The aim is to find the biaxial strain in the (001) plane for which AlGaO3 (Cm) has an in-plane stress of 3.767 GPa, to within 0.700 GPa. Calculations with MACE-MPA-0, carried out in MACE, serve this purpose. For this purpose, computations are limited to the values -2, -1, +1 and +2 %.

At +2 %, the first run produces a value of 6.852 GPa. It is known that more stretching needs more tensile stress. As the value at this stage is too high, the search proceeds to +1 %, which gives 3.498 GPa. The result is therefore close enough to the target of 3.767 GPa, and the search ends after two runs. The exact target of 3.767 GPa would, according to interpolation between the runs, be attained at about +1.08 %.